### Adjusting the pressure to set the basal-plane phonon-limited electron mobility at 300 K of InN (wurtzite)

We sought the pressure at which the basal-plane phonon-limited electron mobility at 300 K of InN (wurtzite) reaches 3177.71 cm²/(V s), within 200.00 cm²/(V s), using PBEsol calculations in Quantum ESPRESSO. For the mobility, the bands were fitted to HSE06 in VASP, and the electron–phonon couplings come from a GGA in Quantum ESPRESSO. Runs can be carried out only at 0, 5, 10, 15 and 20 GPa, with no intermediate settings.

Starting at 0 GPa, we obtain 5119.21 cm²/(V s).

With the first run placed at one end of the range of settings and its result too high, all remaining candidates lie on a single side. Among them, 10 GPa comes next, and it gives 3184.00 cm²/(V s). The value is within the tolerance, which ends the search.